Among 9 crystals that contain niobium, which has a bulk modulus of 145.6 GPa? We accept a deviation of 4.0 GPa. The bulk modulus comes from PET-MAD-S 1.6 calculations in UPET 0.3.1, one candidate at a time. Earlier calculations give the formation energy of each candidate:

| candidate | structure | formation energy (eV/atom) |
|---|---|---|
| NbMo3As4 | Pm | -0.3832 |
| ZrHf2Nb2N5 | I4mm | -1.6352 |
| TiNbAl5Cu | P4/mmm | -0.3245 |
| NbMo3 | P4/mmm | -0.0577 |
| TiTaNb2C4 | P2/m | -0.8174 |
| Nb2WMo | Cmm2 | -0.0309 |
| Nb5VSn2 | P-4m2 | -0.1784 |
| Nb2CuAuSi4 | P-4m2 | -0.3595 |
| HfTiNb2N4 | P2/m | -1.5552 |

Earlier results for crystals that contain niobium link the two properties: a higher formation energy usually means a lower bulk modulus. We use this to choose.

Starting with HfTiNb2N4, we obtain 246.9 GPa. The value is too high. Next comes Nb2CuAuSi4, whose formation energy is higher, at -0.3595 eV/atom. It gives 145.9 GPa. The target was 145.6 GPa, and this crystal meets it. We stop after two runs.